### Crystals of space group Cm that contain oxygen screened for a wanted formation energy

The aim was to find, among 8 crystals of space group Cm that contain oxygen, a crystal with a formation energy of −1.982 eV/atom within 0.070 eV/atom. Calculations used PBE+D3(BJ) in CP2K, one candidate after another.

For each candidate, the table gives the known mean atomic mass.

| candidate | mean atomic mass (u) |
|---|---|
| SrCaSnPbO6 | 55 |
| Bi4TeSe4O | 130 |
| ZnSiO3 | 28 |
| ZnSn7O8 | 64 |
| As4TeSe4O | 76 |
| SnSiO3 | 39 |
| Sb4TeSe4O | 95 |
| Zn3Cd2O5 | 50 |

We guided the choice by a trend seen in earlier results for crystals of space group Cm that contain oxygen. Those with a higher mean atomic mass mostly show a higher formation energy.

For SnSiO3, the first candidate, the formation energy is −1.885 eV/atom.

The value is too high. The next candidate, ZnSiO3, has a lower mean atomic mass of 28 u and gives −1.987 eV/atom.

It is therefore the crystal we were looking for. The search took two runs.